The target is a shear modulus of 96.10 GPa, within 2.00 GPa, among 15 crystals of space group Cmmm that contain nickel. The shear modulus is obtained for one candidate at a time from PET-OMat-S calculations in UPET.

Earlier calculations provide the volume per atom for each candidate, as given in the following table.

| candidate | volume per atom (Å³) |
|---|---|
| BaNi3O4 | 14.96 |
| FeNi7 | 10.87 |
| CrNiPdPt | 13.43 |
| CoNi2RuSi8 | 13.66 |
| Zr2InNiAu | 19.09 |
| MnNi2Pt3Ru2 | 13.63 |
| NiCu2Pt | 12.67 |
| Fe3Co2Ni | 11.45 |
| Ti6CoNi2W3 | 14.80 |
| Al3Ni2Ru | 12.56 |
| Al8CoNiRh2Ru4 | 13.18 |
| Al6Co2NiRu3 | 12.74 |
| In3Ni2Ag | 19.34 |
| Co2NiPt | 12.27 |
| Zr2ZnInNi | 18.43 |

For crystals of space group Cmmm that contain nickel, earlier results indicate that the shear modulus is mostly lower where the volume per atom is larger. The choice of the next candidate follows this.

1. The first candidate is BaNi3O4, whose shear modulus comes out as 42.16 GPa.
2. The result lies below the target. Moving to a smaller volume per atom, the next candidate is FeNi7, at 10.87 Å³, and it gives 96.11 GPa.

This crystal is therefore the one sought, and the search ends.